Finding the biaxial strain in the (010) plane at which Tl2CO3 (C2/m) reaches a target minimum direct gap

Target: a minimum direct gap of 2.83 eV for Tl2CO3 (C2/m), within 0.01 eV. Setting to vary: biaxial strain in the (010) plane. Each value is calculated with r2SCAN in VASP 6.6.1. The setting is limited to a fixed set. It can take 0, +1.5, +3 and +4.5 %, and nothing in between.

First run: 0 %. Result: 2.97 eV.

The first run used the setting at one end of the range, and its value came out too high. Only settings on one side remain, so +1.5 % is next. It gives 2.92 eV.

A straight line through the last two runs reaches the target at about +4.2 %. The nearest available setting is +4.5 %. It gives 2.73 eV.

Draw a straight line through the last two points. It hits the target near +2.9 %. The next run is at +3 % and gives 2.83 eV.

That is close enough to 2.83 eV. We stop here.

All runs so far are collected in the table below, in order.

```
strain (%),minimum direct gap (eV)
0,2.97
1.5,2.92
4.5,2.73
3,2.83
```